Calculations with r2SCAN in the unnamed code determine the strain along a shortest lattice vector under uniaxial stress that brings the minimum direct gap of V2O5 (single layer) to 2.79 eV within 0.01 eV. Only the settings -1.5, 0, +1.5 and +3 % are available for runs.

First run at 0 % gives 2.77 eV. The result is too low, but a single run does not give the direction. At +3 %: 2.71 eV.

A straight line through the last two results points to about −1.0 %. The nearest setting, −1.5 %, gives 2.79 eV. The search is complete after three runs, as this result lies within tolerance.